Steering PtSeS (single layer) towards a target mean nearest-neighbour distance through the biaxial strain in its plane

At what biaxial strain in its plane does the mean nearest-neighbour distance of PtSeS (single layer) reach 2.4285 Å, to within 0.0009 Å? Calculations with MS2 in GPAW 26.7.0 answer the question. Only certain settings are open to the calculations here, namely -0.8, 0, +0.8 and +1.6 %.

At +0.8 %, the starting point, the result is 2.4402 Å.

So far the value is too high. Since stretching a crystal usually moves its atoms apart, the next setting to try is 0 %, which gives 2.4341 Å.

If the last two results are joined by a straight line, the target lies at about -0.73 %. The nearest setting available, -0.8 %, gives 2.4281 Å.

This falls within the tolerance of the target, and the search ends after three runs.